## Choosing among crystals that contain silicon to match a set minimum direct gap

Using PBEsol in VASP, we look through 11 crystals that contain silicon one by one for a minimum direct gap of 4.894 eV, within 0.100 eV.

The mean nearest-neighbour distance of each candidate is already known from earlier calculations and is listed below.

| candidate | structure | mean nearest-neighbour distance (Å) |
|---|---|---|
| Cd2MoSiO7 | Cm | 1.797 |
| LiCdAgSiSe4 | I-4 | 2.403 |
| HfSiO4 | C2/m | 1.750 |
| Hf3Si6Ge3N16 | P1 | 1.772 |
| Mg2HfSiO6 | R3 | 1.879 |
| SiS2 | P6_222 | 2.143 |
| SiSe2 | C2 | 2.293 |
| SiSn6O8 | P6_3mc | 1.942 |
| SiSe2 | I-42d | 2.294 |
| BaSc2Si2O8 | P-3 | 1.766 |
| Y2SiGeO7 | C2/m | 1.788 |

Previous results for crystals that contain silicon point to a trend: a larger mean nearest-neighbour distance mostly comes with a smaller minimum direct gap. The search follows this trend.

The first candidate is BaSc2Si2O8, and its minimum direct gap comes out as 4.674 eV.

This is below the target, so we move to a crystal with a smaller mean nearest-neighbour distance, namely HfSiO4 (1.750 Å), which gives 4.852 eV.

That makes this the crystal we were after, and the search is complete.